## A survey of crystals of four elements for a target density

To identify, among 12 crystals of four elements, a crystal with a density of 4.635 g/cm³ to within 0.100 g/cm³, PET-OMAD-S calculations in UPET are carried out for one candidate after another. The mean atomic mass is already known for every candidate and is listed in the following table.

\begin{tabular}{lr}
\hline
candidate & mean atomic mass (u) \\
\hline
Al2Ga2Sb3As (R3m) & 79.2 \\
TaNbCu6Te8 (P-42m) & 104.7 \\
MgZnCd2Te4 (Pm) & 103.1 \\
Si3GeSnC3 (Pm) & 39.0 \\
CaSiAsP (I2\_12\_12\_1) & 43.5 \\
Y2Sc2InN5 (R3m) & 45.3 \\
GaInSbAs (Pm) & 95.3 \\
Mg6SiTe2C (Fm-3m) & 44.1 \\
Ti2SnPbO6 (P4mm) & 51.8 \\
CaGaSnH (P3m1) & 57.4 \\
Zn2AlCuS4 (I-42m) & 43.7 \\
ZrAgTeSe (R3m) & 101.4 \\
\hline
\end{tabular}

Among crystals of four elements, a higher mean atomic mass has generally gone together with a higher density in earlier results. The search makes use of this. The calculation for Ti2SnPbO6, the first candidate, yields 6.708 g/cm³. Being too high, the result points towards a lower mean atomic mass. The choice falls on Si3GeSnC3 (39.0 u), which gives 4.652 g/cm³. The result agrees with the target of 4.635 g/cm³ to within the tolerance, so this crystal is the one required.